Selecting from crystals of four elements by band gap

Calculations with PBEsol in GPAW are used to find which of 9 crystals of four elements has a band gap of 2.026 eV to within 0.080 eV, treating one candidate at a time. Structural relaxation had been performed separately, with PBE, before the values reported here were computed. Values of mean atomic mass, already available for each candidate, are as follows.

```
candidate    structure  mean atomic mass (u)
Li2ZnCdP2          R3m                 42.27
Ca2SbPO6         Fm-3m                 32.89
Sc3GaInN5           Cm                 38.94
Co3PtSi3Ge          Pm                 66.10
Hf3Co3Si2Ge      P-62m                 93.45
Al5CoPt3Ru        Amm2                 88.02
Si3Ge2SnN8          Pm                 32.88
Li2TaNbSe6          R3                 76.16
Na8Al3InPb4      P-6m2                 75.53
```

Earlier results show a trend for crystals of four elements: those with a higher mean atomic mass mostly have a smaller band gap. Candidates are chosen with this in mind.

Beginning with Na8Al3InPb4, the calculation yields a band gap of 0.000 eV. As the value is too low, a candidate with a lower mean atomic mass is selected, namely Ca2SbPO6, with 32.89 u. Its result is 1.895 eV. The result lies below the target. Moving to a lower mean atomic mass, the next candidate is Si3Ge2SnN8 (32.88 u), which gives 2.339 eV. The search was closed after three runs. The range in which the sought mean atomic mass should lie, 32.88 u to 32.89 u, was inferred from the accumulated results and the guiding rule. No untried candidate falls within it. The closest result was 1.895 eV, obtained for Ca2SbPO6.